The aim here is to find the pressure at which La2TeS2 (I4/mmm) has a minimum direct gap of 1.80 eV, within 0.02 eV, using HSE06@PBE calculations in GPAW. All structures were first relaxed with PBEsol and then used unchanged in the calculations. The workflow supports runs at the following settings only: 0, 2, 4 and 6 GPa.

Starting at 2 GPa gives a value of 1.94 eV. The value is above the target. With only one point, the direction is not yet known, so the next run is at 6 GPa, giving 1.69 eV.

A straight line through the last two runs reaches the target at about 4.2 GPa. The nearest available setting is 4 GPa, which gives 1.80 eV. The result is close enough to 1.80 eV, and the search stops here after three runs.